Target volume per atom of ZrC (rock salt): scan in biaxial strain in the (001) plane

Target: volume per atom of ZrC (rock salt) equal to 12.15 Å³ (tolerance 0.05 Å³). Varied: biaxial strain in the (001) plane. Method: LDA, GPAW. No runs are provided outside the set -1.5, 0, +1.5 and +3 %.

At 0 %, the first calculation yields 12.42 Å³. -1.5 % is chosen next. The value so far is too high, and stretching a crystal usually gives it more volume. The run with -1.5 % gives 12.12 Å³.

This is within the tolerance, and the search ends. Interpolation between runs places exactly 12.15 Å³ at about -1.35 %.